Using rSCAN in GPAW, candidates from 11 crystals that contain carbon are calculated one after the other until one has a density within 0.400 g/cm³ of 2.020 g/cm³.

Below, each candidate with its mean atomic mass, which is known beforehand.

```
candidate	mean atomic mass (u)
BaC2 (I4/mmm)	54
Ge7C (P-43m)	65
VC (rock salt)	31
TaC (rock salt)	96
SnC (P6_3mc)	65
YC6 (Pm-3m)	23
MgC2 (I4/mmm)	16
SiC (P6_3mc)	20
TaVC2 (R-3m)	64
SnC (rock salt)	65
HfC (rock salt)	95
```

Guiding the choice: in earlier results for crystals that contain carbon, those with a higher mean atomic mass mostly had a higher density.

A first calculation on SnC (P6_3mc) returns 6.810 g/cm³.

Above target, so the next pick is VC, whose mean atomic mass, 31 u, is lower. Result: 5.859 g/cm³.

The result lies above the target, so the search moves to a lower mean atomic mass. MgC2, at 16 u, gives 2.194 g/cm³.

That matches the target within tolerance, and the search ends with this crystal.